Ba2NbSnO6 (P4/mmm): adjusting the biaxial strain in the (110) plane to reach a given volume per atom

In this exercise we ask at which biaxial strain in the (110) plane the volume per atom of Ba2NbSnO6 (P4/mmm) reaches 15.17 Å³, within 0.03 Å³. We answer the question with PBE calculations in VASP 6.6.1. For this task, the runs have been set up at -0.8, 0, +0.8 and +1.6 % and at no other settings.

The first calculation, at +0.8 %, yields 15.01 Å³. Since the value is too low and stretching a crystal usually gives it more volume, there is no need to test settings on the other side. The next run, at +1.6 %, produces 15.18 Å³.

That is close enough to the target of 15.17 Å³, and the search stops after two runs. An interpolation between the runs places the exact value of 15.17 Å³ at about +1.553 %.